For NiAs (NiAs type), the biaxial strain in the (0001) plane giving a mean nearest-neighbour distance of 2.467 Å within 0.002 Å is located with PET-OMat-S calculations in UPET. Calculations can be carried out only at -2, -1, 0, +1 and +2 %.

A first run is made at 0 %, giving 2.443 Å.

It is known that stretching a crystal usually moves its atoms apart. With the current value too low, +2 % was therefore chosen next, and 2.467 Å was obtained.

The search ends at +2 %, where 2.467 Å is obtained, meeting the target of 2.467 Å after two runs.